For CoCu (Cmmm), the task is to find the pressure at which the mean nearest-neighbour distance equals 2.34 Å to within 0.01 Å. The runs below are PBEsol calculations done in Quantum ESPRESSO. The set of allowed settings is limited to 0, 5, 10 and 20 GPa.

The first run, at 0 GPa, gives 2.40 Å. To correct a value that is too high, we use the fact that pressure usually brings the atoms closer together. This leads to 5 GPa, and the run gives 2.38 Å. The last step went the right way but not far enough. The next run goes further, to 10 GPa, and gives 2.36 Å. We are closer now, but not yet there. Going further in the same direction, to 20 GPa, yields 2.34 Å. This meets the tolerance, and the search finishes.